Task: among 9 crystals of space group Imm2 that contain nitrogen, find one with a mean nearest-neighbour distance of 2.26 Å, within 0.03 Å. Method: r2SCAN+D3(BJ). Program: the unnamed code. One candidate per run.

The mean atomic mass is already known for each candidate:

| candidate | mean atomic mass (u) |
|---|---|
| InB3N4 | 25.4 |
| YSc2Ga2N5 | 38.8 |
| ScB3N4 | 16.7 |
| Al5AsP3N | 31.7 |
| Ga5AsP3N | 53.0 |
| AlBN2 | 16.5 |
| AlB3N4 | 14.4 |
| In5AsP3N | 75.6 |
| AgNO2 | 38.5 |

The choice uses a trend seen before in crystals of space group Imm2 that contain nitrogen. Crystals of this kind with a higher mean atomic mass mostly have a larger mean nearest-neighbour distance.

The first candidate, YSc2Ga2N5, gives 2.17 Å. The last result is too low, so the search moves to a higher mean atomic mass. Ga5AsP3N (53.0 u) gives 2.26 Å. It meets the target of 2.26 Å within the tolerance. The search stops after two runs.